The aim here is to find the thickness of a film with (001) faces that gives WSi2 (I4/mmm) a mean nearest-neighbour distance of 2.5853 Å, within 0.0030 Å. All runs use PBE, in VASP. The calculations cover only the settings 3.9, 7.9, 11.8 and 15.7 Å.

At 11.8 Å, the first run gives 2.5740 Å. This is too low. One run does not show which way to go. So a second run is made at 7.9 Å. It gives 2.5650 Å.

The result is further from the target than before. The search turns to 15.7 Å, on the other side. It gives 2.5847 Å. The target is met at 15.7 Å, with 2.5847 Å. In total, three runs were made.